## Locating a specified density among crystals of the Cu3Au type

Which of 10 crystals of the Cu3Au type has a density of 22.53 g/cm³ within 0.40 g/cm³? Candidates are calculated one at a time with PBEsol in VASP. The candidates and their known mean atomic mass values are as follows.

| candidate | mean atomic mass (u) |
|---|---|
| Ag3Hg | 131 |
| PtIr3 | 193 |
| FeAu3 | 162 |
| HfZn3 | 94 |
| LiPd3 | 82 |
| BaPb3 | 190 |
| Co3Ni | 59 |
| Ni3Au | 93 |
| PdIr3 | 171 |
| NiIr3 | 159 |

Among crystals of the Cu3Au type, mean atomic mass and density mostly rise together in earlier results: a higher mean atomic mass goes with a higher density. The search uses this.

Candidate 1: BaPb3. Result: 9.96 g/cm³.

Since the value falls short of the target, PtIr3 is chosen next for its higher mean atomic mass of 193 u. Result: 22.39 g/cm³.

This crystal satisfies the requirement, so no further candidates are checked. Total: two runs.